A band gap of 5.41 eV, within 0.20 eV, is the target for a search among 14 crystals that contain tin. Each candidate is calculated in turn with HSE06@PBE in GPAW. All structures had previously been relaxed using r2SCAN.

Known values of mean atomic mass for all candidates are given in the following table.

```
candidate      structure  mean atomic mass (u)
HfSn3O8            P-42m                    55
HfSi2SnO8            I-4                    40
SiGeSnTe6             Cc                   109
Si3Sn              P-4m2                    51
HfSn3O8               P2                    55
CaSn2PbO6           Pmm2                    58
HfSi2SnO8           Fmm2                    40
Zn2CdSn3Se3S3       P31m                    78
Ba4CaSn5O15       P4/mmm                    57
SnSiO4              Ima2                    35
BaSrHfSnO6        P4_2/m                    62
MgGe2SnO7             C2                    36
WMo2Sn6             C222                   121
CsRbSnI5F           Imm2                   110
```

A trend is known from earlier results for crystals that contain tin: a higher mean atomic mass mostly goes with a smaller band gap. It is applied here to guide the choice.

1. Calculation of the first candidate, WMo2Sn6, yields 0.56 eV.
2. As the last value lies below the target, HfSi2SnO8 (Fmm2), with a lower mean atomic mass of 40 u, follows. It yields 5.31 eV.

This is the crystal that was looked for. The search is concluded after two runs.